This search goes through 10 crystals of space group F222 that contain germanium to find a maximum zone-centre phonon frequency without LO shift of 214.7 cm⁻¹ within 3.0 cm⁻¹. The calculations use SevenNet-0 in SevenNet, one candidate at a time. Earlier calculations provide the mean nearest-neighbour distance for every candidate. The following table collects these values.

```
candidate   mean nearest-neighbour distance (Å)
ScVGe4                                     2.70
TiWSi2Ge2                                  2.59
TiNiSi2Ge2                                 2.62
HfNiSi2Ge2                                 2.68
TiMoSi2Ge2                                 2.57
TiVGe4                                     2.63
LuVGe4                                     2.73
VNiSi2Ge2                                  2.59
TiNbGe4                                    2.68
ZrVGe4                                     2.70
```

Earlier results for crystals of space group F222 that contain germanium show that those with a larger mean nearest-neighbour distance mostly have a lower maximum zone-centre phonon frequency without LO shift. This guides the choice among the candidates.

For ZrVGe4, the first candidate, the maximum zone-centre phonon frequency without LO shift is 232.3 cm⁻¹. The value lies above the target. The next choice is LuVGe4, with a larger mean nearest-neighbour distance of 2.73 Å. It gives 214.2 cm⁻¹. This crystal is the one that was sought. Its value matches the target of 214.7 cm⁻¹ within the tolerance.